The search covers 13 crystals of space group Cmmm that contain ruthenium, with the aim of finding a volume per atom of 14.5 Å³ (tolerance 0.5 Å³). Candidates were calculated one after another with MACE-MPA-0 in MACE. The candidates and their known values of mean atomic mass are given in the table below.

| candidate | mean atomic mass (u) |
|---|---|
| RuSnSe4 | 89 |
| Ta2NbRuO8 | 57 |
| NbAl2Ru3 | 75 |
| LaGdRu4Si4 | 81 |
| CoRu | 80 |
| NbRu3O8 | 44 |
| Al8Cu6IrRu | 56 |
| Pd2Ru3Si3Ge2 | 75 |
| RuGeSe4 | 82 |
| Lu2Co3Ru3B4 | 73 |
| Al2CoCuRu2 | 63 |
| PtRuO4 | 60 |
| AgRu3 | 103 |

For crystals of space group Cmmm that contain ruthenium, earlier results indicate that the volume per atom tends to be larger when the mean atomic mass is higher. This was used to select the next candidate. Starting with RuGeSe4, the volume per atom comes out as 23.1 Å³. Too high. Moving to a lower mean atomic mass, the next candidate is Al8Cu6IrRu (56 u), which yields 13.2 Å³. From a straight line through the previous two results, the target corresponds to a mean atomic mass of about 59 u. PtRuO4, at 60 u, is nearest among those left. Its result is 11.1 Å³. PtRuO4 moved the result away from the target. The mean atomic mass thus does not fully govern the outcome, and the search was continued. Since the value falls short of the target, Lu2Co3Ru3B4 was taken next because of its higher mean atomic mass of 73 u. The result is 12.0 Å³. To raise the result, a candidate with a higher mean atomic mass was selected: LaGdRu4Si4, with 81 u. It gives 17.5 Å³. The result is too high. The next candidate, NbAl2Ru3, has a lower mean atomic mass (75 u) and gives 14.6 Å³. The result matches the target of 14.5 Å³ within the tolerance, so this is the crystal sought.